## Screening crystals that contain lithium for Young's modulus

Among 9 crystals that contain lithium, which has a Young's modulus of 244.53 GPa, within 3.00 GPa? We calculate the Young's modulus for one candidate after another with PET-OMAD-S in UPET. The table lists the volume per atom of every candidate, taken from earlier calculations.

```
candidate  structure  volume per atom (Å³)
LiHF2           R-3m                 8.473
Li3Ga2          R-3m                14.670
LiNi3H4        Pm-3m                 6.096
K2LiSb          Cmcm                34.397
BaLiAs         P-6m2                26.306
Na3LiI4        P-43m                40.599
Rb3LiI4        Pm-3m                44.402
Li4AsI        I4/mmm                21.915
LiAg2Si      Heusler                14.658
```

Earlier results for crystals that contain lithium show that those with a larger volume per atom mostly have a lower Young's modulus. This guides the choice of the next candidate.

Start with Li3Ga2. The result is 72.46 GPa. The result is below target, so a smaller volume per atom is called for. LiNi3H4 has 6.096 Å³ and comes out at 245.09 GPa. The condition is satisfied, and the search is complete after two runs.